It was to be determined at which share of Zr replaced by Ti the density of ZrO2 (P4_2/nmc) comes to 5.510 g/cm³ within 0.080 g/cm³. Calculations were performed with VASP at the PBEsol level. Runs are available at 0, 25, 50, 75 and 100 % only.

The first run, at 50 %, gave 5.288 g/cm³.

With the value below the target and only one run available, a second point was required. At 75 %, 4.960 g/cm³ was obtained.

A straight line through the last two runs reaches the target at about 33 %. The nearest available setting, 25 %, was used next and gave 5.694 g/cm³.

No setting is found that meets the tolerance. The results for the neighbouring settings 25 % and 50 % enclose the target of 5.510 g/cm³ without reaching it closely enough. The best result, 5.694 g/cm³, is recorded for 25 %. Linear interpolation gives about 36 % as the point where the target would be met.